# Target Grüneisen parameter of Li2AuSn (F-43m): search over pressure

For Li2AuSn (F-43m), the pressure is varied until the Grüneisen parameter is 1.608 within 0.020. All runs use PBEsol in VASP. The settings open to calculation are 0, 4, 8 and 16 GPa, and no others.

First run at 0 GPa: 1.760. Run one, at the limit of the range, gave too high a value, which leaves the settings on one side. Of these, 8 GPa is next and yields 1.522. By a straight line through the last two runs, the target lies near 5.1 GPa. At 4 GPa, the nearest available setting, the result is 1.617. The result is within the tolerance, and the search stops.